To identify which of 14 point defects in crystals that contain magnesium had a substitution energy of 1.269 eV within 0.100 eV, the candidates were calculated individually with PBEsol in the unnamed code. Earlier calculations had already provided the change in volume per atom for each candidate, as shown below.

```
candidate   crystal structure                      defect  change in volume (%)
Mg2Si            antifluorite  Ag-doped, cell of 48 atoms                 -0.54
MgSiN2                   P3m1   C-doped, cell of 36 atoms                  0.39
Mg2TiGeO6                  R3  Si-doped, cell of 40 atoms                 -1.25
MgZn4O5                I4/mmm  Sn-doped, cell of 50 atoms                  2.87
KNaMg2F6               P4/mmm  Cs-doped, cell of 40 atoms                  2.01
MgSe              zinc blende  Cd-doped, cell of 54 atoms                  0.26
MgSi                      P-1  Zn-doped, cell of 36 atoms                 -0.71
MgO2                     Pa-3  Se-doped, cell of 48 atoms                  3.76
MgSc                CsCl type  Li-doped, cell of 32 atoms                 -0.40
Mg3Zn2CdO6               P31m  Li-doped, cell of 36 atoms                 -0.88
CeMgPd                  P-62m  In-doped, cell of 27 atoms                  2.33
MgCdSiSnO6                 R3  Sb-doped, cell of 40 atoms                  5.20
MgCu2GeTe4              I-42m  Ag-doped, cell of 40 atoms                  1.07
Mg2GaCuSe4              I-42m  Cl-doped, cell of 40 atoms                  0.87
```

For point defects in crystals that contain magnesium, previous results indicated that the change in volume per atom and the substitution energy mostly rose together, those with a larger change in volume per atom having a higher substitution energy. This informed the selection.

The first candidate was Li-doped Mg3Zn2CdO6, whose substitution energy came out as 0.917 eV. The value lay below the target, so the search moved to a larger change in volume per atom. For Ag-doped Mg2Si, with -0.54 %, the calculation gave 0.548 eV. Contrary to the rule of thumb, the calculation for Ag-doped Mg2Si led away from the target. The change in volume per atom was therefore not a complete guide. As the value fell short of the target, the next candidate was Cd-doped MgSe, whose change in volume per atom was larger at 0.26 %. The result was 1.302 eV. The crystal was therefore the one sought, and the search concluded.